Target: a maximum instantaneous d-shell moment of 1.54 μB, within 0.02 μB, among 13 crystals of space group R-3m that contain carbon. Each candidate is calculated separately with PBEsol+DMFT in w2dynamics. The geometries used here were relaxed with r2SCAN first. DMFT describes the paramagnet at 600 K.

Earlier calculations give the maximum lasting d-shell moment of every candidate, listed below.

```json
[
  {"candidate": "ScNbC2", "max. lasting moment of a d shell (μB)": 0.06},
  {"candidate": "Ti2AlC", "max. lasting moment of a d shell (μB)": 0.04},
  {"candidate": "ZrNbC2", "max. lasting moment of a d shell (μB)": 0.05},
  {"candidate": "TiNbC2", "max. lasting moment of a d shell (μB)": 0.06},
  {"candidate": "Ti2GaC", "max. lasting moment of a d shell (μB)": 0.00},
  {"candidate": "V2AlC", "max. lasting moment of a d shell (μB)": 0.21},
  {"candidate": "TaNbC2", "max. lasting moment of a d shell (μB)": 0.02},
  {"candidate": "Zr2Mo2C3N", "max. lasting moment of a d shell (μB)": 0.18},
  {"candidate": "Nb2AlC", "max. lasting moment of a d shell (μB)": 0.10},
  {"candidate": "Mn4C3O", "max. lasting moment of a d shell (μB)": 2.90},
  {"candidate": "Fe4C3O", "max. lasting moment of a d shell (μB)": 1.31},
  {"candidate": "NbVC2", "max. lasting moment of a d shell (μB)": 0.16},
  {"candidate": "V2GaC", "max. lasting moment of a d shell (μB)": 0.16}
]
```

For crystals of space group R-3m that contain carbon, previous results show the maximum instantaneous d-shell moment is mostly larger where the maximum lasting d-shell moment is larger. We use this to pick the next candidate.

First candidate: TaNbC2. Its maximum instantaneous d-shell moment comes out at 1.66 μB.

Too high. Going to a smaller maximum lasting d-shell moment, I picked Ti2GaC (0.00 μB), which gives 1.55 μB.

This result fits, so this crystal is the answer and the search ends.